To identify a crystal with a density of states at the Fermi level of 0.511 states/eV per atom (tolerance 0.020 states/eV per atom) among 12 crystals that contain oxygen, candidates were calculated sequentially with PBE in CP2K.

Values of mean nearest-neighbour distance for each candidate, from earlier calculations, are listed below.

| candidate | mean nearest-neighbour distance (Å) |
|---|---|
| Ba2TiNbO6 (P4/mmm) | 2.2052 |
| KLaRuO4 (I4mm) | 2.1192 |
| TiRuPb2O6 (I4/m) | 2.1433 |
| Ti2O3 (R-3c) | 2.0208 |
| BaSrTa2O6 (P4/mmm) | 2.1989 |
| Sr2TiRuO6 (I4/m) | 2.1296 |
| MgCdW2O6 (R3) | 2.0507 |
| Ba2HfNbO6 (P4/mmm) | 2.2536 |
| Ba2TiRuO6 (Fm-3m) | 2.1830 |
| Ca2TiRuO6 (I4/m) | 2.0624 |
| Sr2SnPbO6 (P4/mmm) | 2.2613 |
| Sr2NbPbO6 (P4/mmm) | 2.2408 |

In earlier results for crystals that contain oxygen, mean nearest-neighbour distance and density of states at the Fermi level mostly change in opposite directions. Candidates are chosen accordingly. The search starts with Ba2TiNbO6, which gives 0.217 states/eV per atom. Since the value is below the target, MgCdW2O6 is chosen next for its smaller mean nearest-neighbour distance of 2.0507 Å. It yields 0.524 states/eV per atom. This is the required crystal. The search is complete after two runs.